**Finding a target shear modulus among crystals of space group Amm2 that contain sulfur**

Target: a shear modulus of 20.02 GPa, within 0.70 GPa. Candidates: 11 crystals of space group Amm2 that contain sulfur. Method: SevenNet-l3i5 in SevenNet 0.13.0, one calculation at a time. We start from known values. Earlier calculations give the following formation energy for the candidates:

| candidate | formation energy (eV/atom) |
|---|---|
| Ba2Fe4Se3S3 | -0.92 |
| Ti2SO3 | -2.46 |
| Zn3CdS2O2 | -0.98 |
| ZnCdHg2S4 | -0.41 |
| Cd4Te2SeS | -0.53 |
| MgZn2CdS4 | -0.87 |
| MgCdS2O8 | -1.61 |
| Zn4Te2SeS | -0.58 |
| Ca2Ir2S5O | -0.89 |
| CsHf2AlS5O | -1.53 |
| Zn2Cd2Te2SeS | -0.55 |

The choice rests on earlier results for crystals of space group Amm2 that contain sulfur. In these, the shear modulus mostly falls as the formation energy rises.

The search begins with Zn2Cd2Te2SeS, whose shear modulus is 16.70 GPa.

The result is below the target. So the next pick is Zn4Te2SeS, with a lower formation energy of -0.58 eV/atom. It gives 20.49 GPa.

This is the crystal that was sought.